Calculations with PBE in Quantum ESPRESSO are used to find the pressure at which the volume per atom of ScRu (CsCl type) equals 15.4 Å³ to within 0.1 Å³. Within this work, runs are possible at 0, 4, 8, 12 and 16 GPa and at no other settings.

First, 0 GPa is tried, giving 16.5 Å³. It is known that pressure lowers the volume per atom. With the present value too high, the next run therefore uses 4 GPa, which yields 16.1 Å³.

Linear estimation from the last two runs gives about 11.0 GPa. Of the available settings, 12 GPa lies nearest, and it yields 15.4 Å³. The tolerance is satisfied at this point, which concludes the search.